Goal: find the pressure that gives TaNbO5 (Pm) a mean nearest-neighbour distance of 1.915 Å, to within 0.001 Å. Each run is a PET-OMAD-S calculation in UPET. Calculations exist for 0, 2.5, 5 and 10 GPa and for no other settings.

A first calculation at 0 GPa returns 1.924 Å. The current value is too high, and pressure usually brings the atoms closer together. We therefore try 5 GPa and get 1.903 Å.

A straight line through the last two runs reaches the target near 2.1 GPa. The closest available setting is 2.5 GPa, which gives 1.915 Å. That matches 1.915 Å within the tolerance, and the search is done.

The runs appear below in the order in which they were done.

```
pressure (GPa)  mean nearest-neighbour distance (Å)
0                                             1.924
5                                             1.903
2.5                                           1.915
```